### Adjusting the share of As replaced by P to reach a set lattice parameter c in Al3AgAs2Te2 (P-4m2)

The aim was to find the share of As replaced by P for which Al3AgAs2Te2 (P-4m2) has a lattice parameter c of 12.42 Å, to a tolerance of 0.01 Å. Calculations were carried out with r2SCAN in the unnamed plane-wave code. Runs are available at 0, 25, 50, 75 and 100 % and at no other settings.

The first run was performed at 50 % and gave 12.35 Å.
The value is too low, and one point alone does not indicate the direction of the trend. A second run at 75 % gave 12.32 Å.
This moved away from the target. We therefore turned to the opposite side and calculated at 25 %, obtaining 12.39 Å.
From a linear estimate through the last two runs, the target should be reached at roughly 4 %. At 0 %, the closest accessible setting, the value was 12.42 Å.
With this value inside the tolerance, the search was concluded.